The question addressed here is at which biaxial strain in the (0001) plane the in-plane stress of Zr2Hf2C3N (R-3m) equals -2.6 GPa to within 0.6 GPa. Calculations with PBEsol in VASP are used to answer it. The available runs are restricted to the settings -1, -0.5, +0.5 and +1 %.

The search starts at -1 %, where the result is -5.7 GPa. It is known that more stretching needs more tensile stress. With the present value too low, the appropriate next setting is -0.5 %, and it gives -2.8 GPa. This meets the target within the tolerance, and the search is concluded.